## The share of S replaced by Te required for a target lattice parameter a in SnPb3S4 (P4/mmm)

The aim was to find the share of S replaced by Te for which the lattice parameter a of SnPb3S4 (P4/mmm) equals 4.22 Å within 0.02 Å. All runs used PBE in VASP 6.6.1. Calculations are available only at the following settings: 0, 25, 50, 75 and 100 %.

An initial calculation at 100 % yields 4.61 Å. A value above the target at the limiting setting restricted the search to the settings on the opposite side. Accordingly, 50 % was chosen for the second run, and it gave 4.43 Å.

The previous change moved the value toward the target without reaching it. Proceeding further, to 25 %, yields 4.32 Å. A linear estimate from the last two results places the target near 2 %. At the closest available setting, 0 %, we obtain 4.22 Å. This lies within the tolerance of the target value, and the search therefore stops here.